The density of CdSe (wurtzite) depends on the biaxial strain in the (0001) plane. Using PBE in GPAW 26.7.0, we search for the setting that brings it to 5.30 g/cm³, within 0.01 g/cm³. Calculations can be carried out only at the following settings: -2.4, -1.2, 0, +1.2 and +2.4 %.

A first calculation is made at 0 %. The result is 5.37 g/cm³. The value obtained so far is too high. Since stretching a crystal usually lowers its density, the next run uses +2.4 %, which gives 5.23 g/cm³. According to a straight line through the last two points, the target lies at roughly +1.2 %. At +1.2 %, the nearest available setting, the value is 5.30 g/cm³. This result lies within the tolerance of the target, and the search ends here.

The runs described in this section are listed below in chronological order.

| strain (%) | density (g/cm³) |
|---|---|
| 0 | 5.37 |
| 2.4 | 5.23 |
| 1.2 | 5.30 |